The goal is a density of states near the Fermi level of 0.277 states/eV per atom, within 0.010 states/eV per atom, and the candidates are 15 films that contain nitrogen. Calculations with PBEsol in VASP are done for one candidate at a time.

The following table gives the mean nearest-neighbour distance of the candidates, based on earlier calculations.

```
candidate        crystal structure    film  mean nearest-neighbour distance (Å)
ZrNbCN(11-20)                  R3m   6.4 Å                                2.105
TiVCN(110)                  P4/mmm  10.4 Å                                2.018
TaNbCN(11-20)                 R-3m   7.8 Å                                2.102
TaSeN(001)                  P2_1/c   8.4 Å                                2.143
HfTiCN(110)                 P4/mmm  11.0 Å                                2.125
HfWCN(11-20)                  P3m1   7.4 Å                                2.099
ZrHf2CN2(110)                 I4mm   4.5 Å                                2.195
ZrNb2CN2(010)                 Immm   4.5 Å                                2.150
HfTi2N3(10-10)               P-3m1  10.6 Å                                2.043
Nb2VCN2(110)                I4/mmm   8.6 Å                                2.082
HfN(001)                 rock salt  13.6 Å                                2.195
ScCu2IN2(11-20)              P-6m2   9.7 Å                                2.086
ZrTiN2(11-20)                 R-3m   7.8 Å                                2.058
NbN(10-10)               NiAs type  10.1 Å                                2.167
Ru2N(11-20)                   R-3m   4.1 Å                                1.852
```

In earlier results for films that contain nitrogen, the mean nearest-neighbour distance and the density of states near the Fermi level mostly move in opposite directions, so that a larger mean nearest-neighbour distance tends to mean a lower density of states near the Fermi level. The candidates are picked with this in mind. Starting with ScCu2IN2(11-20), the calculated density of states near the Fermi level is 0.566 states/eV per atom. This is too high, so the next candidate has a larger mean nearest-neighbour distance: HfN(001), whose mean nearest-neighbour distance is 2.195 Å. It gives 0.274 states/eV per atom. That value is close enough to 0.277 states/eV per atom, so this crystal is the one sought, found after two runs.